The goal here is to find, among 8 crystals with the Heusler structure that contain copper, a crystal with a Young's modulus of 160 GPa, within 3 GPa. Each candidate is calculated separately with PET-OMat-S in UPET 0.3.1.

From earlier calculations, the candidates have the following values of volume per atom.

```
candidate  volume per atom (Å³)
ScInCu2                    16.5
TiCu2Ag                    14.3
In2CoCu                    16.1
Al2CoCu                    12.4
Ga2CoCu                    12.8
CdCu2Pb                    18.7
Ni2CuSb                    13.4
Al2NiCu                    12.5
```

Among crystals with the Heusler structure that contain copper, earlier results suggest that the Young's modulus is mostly lower when the volume per atom is larger. The search makes use of this trend.

We begin with In2CoCu. Its Young's modulus comes out as 72 GPa. Since the result is below the target, we look for a smaller volume per atom. Al2CoCu, at 12.4 Å³, gives 161 GPa. Al2CoCu meets the target with 161 GPa, after two runs.